This search looks for the biaxial strain in the (0001) plane that gives ZrHf2Se5S (P3m1) a mean nearest-neighbour distance of 2.657 Å ± 0.001 Å. The runs are made with PBE+D3(BJ) in GPAW. Results can be obtained at 0, +0.5, +1 and +1.5 % only.

The first run is at 0 % and gives 2.645 Å. So far the value is too low. It is known that stretching a crystal usually moves its atoms apart. This points to +0.5 % as the next setting. The result is 2.649 Å. A straight line through the last two runs reaches the target near +1.50 %. The nearest available setting is +1.5 %, which gives 2.657 Å. This lies within the tolerance. The search ends after three runs.